The aim was to find the biaxial strain in the plane normal to [111] at which the energy above the undeformed crystal of BeS (zinc blende) reached 9.7 meV/atom, within 0.7 meV/atom. Each run was an r2SCAN calculation in the unnamed code. Only -2.5, -2.08, -1.67, -1.25, -0.83 and -0.42 % were available as settings for the runs.

The first run, at -0.83 %, gave 1.5 meV/atom.

At this point the result was too low. It is known that the energy rises as the crystal is deformed further, so the search moved to -2.08 %. This gave 9.7 meV/atom. Since this lay within the tolerance, the search was complete.